This section asks what share of Co replaced by Ni brings the Young's modulus of Co3RhRu (Cm) to 258.7 GPa. A tolerance of 1.0 GPa applies, and the calculations use PET-OMat-S in UPET 0.3.1. No settings other than 0, 33.3, 66.7 and 100 % can be run.

A first run at 100 % gives 267.0 GPa.

The first run used an extreme setting, and its value was too high. Only settings on one side therefore remain. The next run uses 66.7 %. It gives 264.5 GPa.

The last change brought the value closer without reaching the target. A further step to 0 % gives 247.0 GPa.

Drawing a straight line through the two latest points places the target near 45 %. The run is made at 33.3 %, the nearest available setting, and gives 259.2 GPa.

The target of 258.7 GPa is thus met within the tolerance. The search ends after four runs.

For reference, the runs are listed below. The order follows the sequence of the calculations.

| share replaced (%) | Young's modulus (GPa) |
|---|---|
| 100 | 267.0 |
| 66.7 | 264.5 |
| 0 | 247.0 |
| 33.3 | 259.2 |